Which of 9 crystals of space group Cm has a band gap of 0.993 eV, within 0.050 eV? We calculate the band gap for one candidate at a time with HSE06@PBE in GPAW. A relaxation with rev-vdW-DF2 precedes these calculations and supplies the crystal structures. We already know the mean atomic mass of each candidate. The values follow.

\begin{tabular}{lr}
\hline
candidate & mean atomic mass (u) \\
\hline
BiSbSe2S & 104 \\
Ga4TeSe2S & 75 \\
BiSbTe2S & 124 \\
W3Te5S & 136 \\
ZnGe2SnO4 & 49 \\
MgGeO2 & 32 \\
GaB5P2N4 & 20 \\
Ge3Sn5O8 & 59 \\
Ge4TeSeS2 & 70 \\
\hline
\end{tabular}

For crystals of space group Cm, earlier results indicate that the mean atomic mass and the band gap mostly move in opposite directions. The search therefore picks candidates by their mean atomic mass.

A calculation on MgGeO2 opens the search and returns 2.148 eV. This is too high, so the next candidate has a higher mean atomic mass: BiSbSe2S, at 104 u. It gives 0.700 eV. Too low, so we turn to Ga4TeSe2S, whose mean atomic mass of 75 u is lower. It gives 0.932 eV. We next calculate Ge4TeSeS2, whose mean atomic mass of 70 u lies nearest to the estimate of about 67 u from a straight line through the last two results. It gives 1.163 eV. This concludes the search with no crystal found. The data collected so far, together with the rule that steers the search, require mean atomic mass between 70 u and 75 u for a crystal at 0.993 eV. None of the remaining candidates meets this condition. The closest case is that of Ga4TeSe2S, at 0.932 eV, and the search stops after four runs.